**Searching films that contain aluminium for a crystal with the wanted ionisation energy**

The task is to find, among 9 films that contain aluminium, one whose ionisation energy is 5.5 eV, within 0.1 eV. I calculate candidates one by one with r2SCAN in VASP 6.6.1.

We already have the band gap for every candidate from earlier calculations. They are:

```
candidate         crystal structure    film  band gap (eV)
Al2Se3(010)                      Cc  10.0 Å            2.3
Al2GaAs3(11-20)                P3m1   8.0 Å            1.4
Al2InSb2As(010)                  Cm   8.7 Å            1.2
GaAlSb2(010)                 Pmc2_1  15.0 Å            0.9
Al2GaInSb4(010)                  Cm   6.6 Å            0.3
SrAl2GaAs(11-20)               P3m1   4.2 Å            0.9
AlGa3P2N2(010)                   Cm   8.8 Å            1.7
AlGa2P3(100)                     C2  17.3 Å            1.4
Al4CO4(110)                  Cmc2_1   9.6 Å            0.3
```

The choice follows a trend from earlier results for films that contain aluminium: a larger band gap mostly comes with a higher ionisation energy.

1. My first calculation is for Al4CO4(110) and gives 4.1 eV.
2. Too low, so I move to a larger band gap. Al2GaAs3(11-20) has 1.4 eV and comes out at 5.5 eV.

This meets the target 5.5 eV within the tolerance, and the search ends with this crystal.